The goal is a formation energy of -2.5566 eV/atom, within 0.0900 eV/atom, among 9 crystals that contain lithium. Each candidate is calculated in turn, using vdW-DF in SIESTA 5.4.2. Earlier calculations give the volume per atom of each candidate, listed below.

```
candidate,structure,volume per atom (Å³)
LiV2O4,spinel,10.57
Li2Mg,cubic Laves,20.10
Li3Ag2F5,Immm,12.75
LiIn2Ir,Heusler,18.39
Li2Mn3SbO8,C2/m,11.70
Li2TaNbO6,R-3,11.16
Li4GeS4,Cmcm,20.10
Li2TaMn3O8,C2/m,11.49
Li4GeS2O2,Cmcm,15.14
```

Guiding the search is a trend seen earlier in crystals that contain lithium, whose members with a larger volume per atom mostly show a higher formation energy.

We start with Li2Mn3SbO8, which gives -1.9549 eV/atom. With the result too high, we turn to LiV2O4, which has a smaller volume per atom (10.57 Å³). Result: -2.5760 eV/atom. With this result, the crystal that was looked for is found after two runs.